# Finding a crystal with a target elastic constant C33 among crystals of space group P-4m2

The aim was to find, among 13 crystals of space group P-4m2, a crystal whose elastic constant C33 is 272.28 GPa to within 9.00 GPa. Each candidate was calculated separately using SevenNet-l3i5 in SevenNet 0.13.0. For each candidate, the mean nearest-neighbour distance from earlier calculations is as follows.

| candidate | mean nearest-neighbour distance (Å) |
|---|---|
| TiAlN2 | 1.9362 |
| Zn2TeSe | 2.5565 |
| Zn2SeS | 2.4025 |
| TiAlSb2 | 2.7093 |
| TiAlAs2 | 2.5002 |
| TiAlP2 | 2.4094 |
| La2O3 | 2.4202 |
| AlGaIn2Sb4 | 2.7461 |
| SiGe3 | 2.4406 |
| Zn4TeSeS2 | 2.4392 |
| Mg3Ni8Pd | 2.5124 |
| Si14GeSn | 2.3888 |
| InTlAs2 | 2.7093 |

Among crystals of space group P-4m2, a larger mean nearest-neighbour distance has generally gone together with a lower elastic constant C33 in earlier results. The selection here is guided accordingly.

For the first candidate, TiAlSb2, the elastic constant C33 comes out as 70.67 GPa. That is too low, so the next candidate should have a smaller mean nearest-neighbour distance: Si14GeSn, at 2.3888 Å. It gave 128.27 GPa. Too low, so TiAlN2 was next, as its mean nearest-neighbour distance of 1.9362 Å is smaller. The result was 282.71 GPa. After three runs, the search has not found a suitable crystal. The results and the guiding rule place the wanted mean nearest-neighbour distance between 1.9362 Å and 2.3888 Å, yet no candidate left to try lies in that interval. The nearest value came from TiAlN2, with 282.71 GPa.